Among 15 films with (100) faces that contain bromine, a crystal with an electron affinity of 3.575 eV within 0.090 eV is sought. The candidates are calculated one after another with PBE in GPAW 26.7.0.

For each candidate, the band gap obtained in earlier calculations is given in the table below.

<table>
<tr><th>candidate</th><th>crystal structure</th><th>film</th><th>band gap (eV)</th></tr>
<tr><td>TiBrCl(100)</td><td>P4/nmm</td><td>4.6 Å</td><td>0.3</td></tr>
<tr><td>CsLiBr2(100)</td><td>P4/nmm</td><td>10.5 Å</td><td>4.2</td></tr>
<tr><td>Mg3Br4F2(100)</td><td>I4/mmm</td><td>15.7 Å</td><td>3.5</td></tr>
<tr><td>PbSbBrO2(100)</td><td>I4mm</td><td>3.9 Å</td><td>2.6</td></tr>
<tr><td>Li3AgBrCl3(100)</td><td>I4mm</td><td>5.2 Å</td><td>3.2</td></tr>
<tr><td>K5Br2Cl3(100)</td><td>C2/m</td><td>13.3 Å</td><td>3.8</td></tr>
<tr><td>CdBiS2Br(100)</td><td>C2/m</td><td>6.6 Å</td><td>0.8</td></tr>
<tr><td>NaAg4Br5(100)</td><td>C2/m</td><td>6.0 Å</td><td>1.2</td></tr>
<tr><td>SrBiBrO2(100)</td><td>Cmcm</td><td>8.8 Å</td><td>1.3</td></tr>
<tr><td>SrBr2(100)</td><td>Pnma</td><td>17.3 Å</td><td>4.4</td></tr>
<tr><td>BaBrCl(100)</td><td>P4/nmm</td><td>7.4 Å</td><td>4.7</td></tr>
<tr><td>Ag3BrCl2(100)</td><td>Immm</td><td>8.0 Å</td><td>1.2</td></tr>
<tr><td>Cd3Br4F2(100)</td><td>I4/mmm</td><td>12.2 Å</td><td>1.8</td></tr>
<tr><td>Ag2IBr(100)</td><td>P4/nmm</td><td>4.3 Å</td><td>2.0</td></tr>
<tr><td>CsAlBr4(100)</td><td>Pnma</td><td>12.6 Å</td><td>4.3</td></tr>
</table>

For films with (100) faces that contain bromine, it is known from earlier results that the electron affinity is mostly smaller where the band gap is larger. This relation served as a guide in the search. For CsAlBr4(100), the first crystal calculated, the electron affinity comes out as 2.445 eV. The result lies below the target. Accordingly, PbSbBrO2(100), whose band gap of 2.6 eV is smaller, is calculated next and gives 3.096 eV. From a straight line through the last two points, the target is expected near a band gap of 1.3 eV. Among those remaining, SrBiBrO2(100) (1.3 eV) is nearest, and its calculation gives 4.374 eV. A linear estimate from the two most recent results suggests a band gap of roughly 2.1 eV. The closest candidate left is Ag2IBr(100), at 2.0 eV, which yields 3.704 eV. After four runs, the search was concluded without a match. A band gap between 2.0 eV and 2.6 eV is indicated for the sought crystal by the guiding rule and the data collected, but no untried candidate lies within that range. The nearest result was that of Ag2IBr(100), 3.704 eV.